### Screening crystals of space group Fm-3m that contain oxygen by density

Among 13 crystals of space group Fm-3m that contain oxygen, we want one whose density is 7.223 g/cm³, within 0.100 g/cm³. The density comes from PET-MAD-S 1.6 calculations in UPET, one crystal at a time. We already know the mean atomic mass of all candidates. The table gives it.

| candidate | mean atomic mass (u) |
|---|---|
| NaLaSn2O6 | 49.5 |
| KTi2BiO6 | 44.0 |
| Ba2HfTiO6 | 59.7 |
| ScTaSn2O6 | 55.9 |
| TaPb2BiO6 | 90.0 |
| TaPb2AsO6 | 76.6 |
| Sr2TiNbO6 | 41.2 |
| Ba2LaNbO6 | 60.2 |
| TaPb2SbO6 | 81.3 |
| Ba2TaBiO6 | 76.1 |
| Sr2MgWO6 | 47.9 |
| Sr2LiReO6 | 46.4 |
| BaSrZr2O6 | 50.3 |

For crystals of space group Fm-3m that contain oxygen, earlier results show that a higher mean atomic mass mostly goes with a higher density. We use this to pick the next candidate.

1. The search begins with Sr2LiReO6, which gives 6.388 g/cm³.
2. The result is too low, so we go to a higher mean atomic mass. The next candidate is ScTaSn2O6 (mean atomic mass 55.9 u). We get 6.980 g/cm³.
3. From the last two points, a straight line suggests a mean atomic mass near 59.8 u. We take Ba2HfTiO6, which has 59.7 u. The result is 7.286 g/cm³.

This matches the target of 7.223 g/cm³. The search ends here.